Wanted is the thickness of a film with (110) faces at which the ionisation energy of InP (zinc blende) comes to 5.379 eV, give or take 0.010 eV. The answer comes from calculations with PBEsol in GPAW. The available settings are limited to 4.2, 10.4, 16.6 and 22.9 Å.

At 22.9 Å, the first calculation gives 5.166 eV. The first run used a setting at one end of the range. Its value was too low. Only settings on one side remain. The next run uses 10.4 Å. It gives 5.183 eV. The value moved the right way but is still short of the target. Going on to 4.2 Å gives 5.386 eV. The result is close enough to the target. No further runs are needed.